Using UPET with PET-OMAD-S, the search determines the strain along [110] under uniaxial stress at which the maximum zone-centre phonon frequency without LO shift of WO3 (P4/ncc) equals 1038.86 cm⁻¹, within a tolerance of 2.00 cm⁻¹. No runs can be made between the listed settings, which are -3, -1.5, 0, +1.5 and +3 %.

The search begins at 0 %, where the calculation gives 1045.49 cm⁻¹. Because the result is too high and one run cannot tell which way to go, -1.5 % is tried as a second setting, giving 1051.21 cm⁻¹.

A linear estimate based on the last two runs gives about +1.7 %, and the run at the nearest available setting, +1.5 %, results in 1038.68 cm⁻¹. The value is close enough to the target, and the workflow ends the search at this point.